### A search of crystals that contain lithium for a specified band gap

The task was to identify which of 11 crystals that contain lithium has a band gap of 10.11 eV within 0.20 eV. The band gap was computed successively for individual candidates with HSE06@PBE in GPAW. The crystal structures had previously been relaxed with PBEsol. The known values of the mean atomic mass for the candidates are given in the following table.

| candidate | structure | mean atomic mass (u) |
|---|---|---|
| KLiTe | P4/nmm | 58 |
| Cs2LiInCl6 | P4/mmm | 60 |
| NaLi2Bi | Heusler | 61 |
| Rb2LiRhF6 | P-3m1 | 39 |
| SrLiAl3P4 | P-43m | 33 |
| LiInMoO4 | Cm | 40 |
| SrLi2TaNbO7 | P4/mmm | 41 |
| LiMgP | half-Heusler | 21 |
| Li7TaO6 | R3 | 23 |
| NaLi3F4 | Pm-3m | 15 |
| LiP2HO6 | R32 | 17 |

Among crystals that contain lithium, a higher mean atomic mass has mostly been found together with a smaller band gap in earlier results, and the selection of candidates was guided accordingly. We began with SrLi2TaNbO7, for which the band gap is 3.56 eV. With the value below the target, the search moved to NaLi3F4, a crystal with a lower mean atomic mass (15 u), which gives 10.12 eV. The search concludes with NaLi3F4, whose value of 10.12 eV meets the target after two runs.